### Screening point defects in crystals that contain oxygen for a chosen value of the change in volume per atom

The task is to find, among 11 point defects in crystals that contain oxygen, a crystal whose change in volume per atom is 19.5 % to within 0.4 %. Candidates are computed one by one with CHGNet 0.3.0 in the chgnet package. For reference, the table below lists the distance to the site's neighbours of every candidate, taken from earlier calculations.

| candidate | crystal structure | defect | mean distance to neighbours (Å) |
|---|---|---|---|
| Na6S2ClO8F | Fm-3m | Sr-doped, cell of 36 atoms | 2.49 |
| SiCO4 | I4_1md | 25% Ga | 1.75 |
| HfTiPb2O6 | Pmm2 | 16.7% Cl | 2.95 |
| TiIrO4 | Cmmm | Cl-doped, cell of 24 atoms | 2.34 |
| Al2Ga2GeO8 | C2/m | Cl-doped, cell of 26 atoms | 2.20 |
| TiO2 | Imma | V-doped, +3% biaxial strain in the (100) plane, cell of 30 atoms | 1.97 |
| PbTiO3 | P4mm | 25% Al | 1.84 |
| HfO2 | P2_1/c | Ti-doped, cell of 24 atoms | 2.12 |
| AlFeBi2O6 | R3 | Sn-doped, cell of 40 atoms | 2.18 |
| ScAl2InO6 | R3 | Zn-doped, cell of 40 atoms | 2.13 |
| Zn2CuAs2O8 | P-1 | 6.25% N | 1.75 |

In earlier results for point defects in crystals that contain oxygen, candidates with a larger distance to the site's neighbours have mostly had a larger change in volume per atom, which points the search in a useful direction. We calculate Sr-doped Na6S2ClO8F first and obtain 3.6 %. Since this falls short, we choose a candidate with a larger distance to the site's neighbours, namely HfTiPb2O6 with 16.7% Cl (2.95 Å). Its result is 19.5 %. This is the crystal we were looking for, and the search ends here.